The biaxial strain in its plane is varied until the film height of MoS2 (single layer) equals 3.039 Å to within 0.005 Å. Each run is a calculation with LDA in GPAW 26.7.0. The set of admissible settings is restricted to 0, +1.5, +3 and +4.5 %.

The search begins at 0 %, where the result is 3.103 Å. At the extreme setting used first, the computed value is too high. The remaining settings lie on a single side, and +1.5 % is taken next. It gives 3.071 Å. Fitting a straight line to the two most recent runs gives an estimate of about +3.0 %. The nearest setting that can be used is +3 %, where the result is 3.040 Å. The target is met at +3 %, where the value is 3.040 Å. This concludes the search after three runs.